Finding the pressure that gives NbBr2Cl2 (Cm) a chosen band gap

For NbBr2Cl2 (Cm), the question is which pressure brings the band gap to 1.02 eV within 0.01 eV. Calculations with r2SCAN in Quantum ESPRESSO were used to find out. Before these calculations, the structures were relaxed using a different method, PBE+D3(BJ). The calculations were limited to the settings 0, 1.5, 3 and 6 GPa. Any answer therefore refers to one of these values rather than to a point in between.

A first run was made at 1.5 GPa, and the result is 1.06 eV. The value is above the target, but with only one result the direction is unclear, so I tried 3 GPa next, which gives 1.02 eV. This is close enough to 1.02 eV to meet the tolerance, and so the search ended.